Selection of crystals that contain germanium by effective electron mass

Which of 15 crystals that contain germanium has an effective electron mass of 0.71 mₑ, within 0.08 mₑ? The effective electron mass is calculated for one candidate at a time with r2SCAN in VASP.

The table lists the band gap of each candidate as obtained in earlier calculations.

```
candidate,band gap (eV)
Sc2SiGeO7 (Cm),5.019
Ti2SiGeO8 (Immm),1.629
Ge3Sn2Te4Se (Cm),0.317
Ga8GeSnO16 (P-1),2.836
HfSiGe2O8 (Cmmm),3.001
ZrTiGe2O6 (P4mm),1.721
Ga4GeSb2Te (Fmm2),0.376
GeO2 (P6_3/mmc),3.648
YGe3H3O6 (R3m),2.398
Mg4SiGeO8 (P3m1),4.744
TiGeN2O (Cc),2.956
CaGaGeH (P3m1),0.725
HfGeO4 (P312),5.063
Y2HfGeO7 (Cm),2.808
SiGeSn2O8 (Cmm2),2.278
```

For crystals that contain germanium, earlier results indicate that the effective electron mass mostly rises with the band gap: a larger band gap usually means a larger effective electron mass. This informs the selection. Calculation begins with Ge3Sn2Te4Se, whose effective electron mass is 0.18 mₑ. To raise the result, ZrTiGe2O6, with a larger band gap of 1.721 eV, is calculated next: 0.43 mₑ. From the last two results, a linear estimate gives a band gap of about 3.293 eV. The closest candidate left is HfSiGe2O8 (3.001 eV), which gives 0.36 mₑ. Contrary to the rule of thumb, HfSiGe2O8 departs further from the target, showing that band gap does not decide alone. Since the value is too low, GeO2 follows, with its larger band gap of 3.648 eV. The result is 0.34 mₑ. With GeO2 the result moved away from the target, so band gap is an imperfect guide. To raise the result, Mg4SiGeO8, with a larger band gap of 4.744 eV, is calculated next: 0.44 mₑ. To raise the result, HfGeO4, with a larger band gap of 5.063 eV, is calculated next: 0.69 mₑ. This meets the target of 0.71 mₑ within the tolerance, so the crystal is the one looked for.